The minimum direct gap of Al3As2P (P3m1) was to be brought to 2.03 eV, within 0.01 eV, by choosing the biaxial strain in the (0001) plane. Each run used WC in GPAW. Runs were possible only at 0, +0.5, +1 and +1.5 %.

The first run, at 0 %, gave 2.08 eV.

An initial value above the target, obtained at the limit of the range, left settings on only one side to try. Next was +0.5 %: 2.03 eV. The tolerance was met at this point, and the search for 2.03 eV was complete.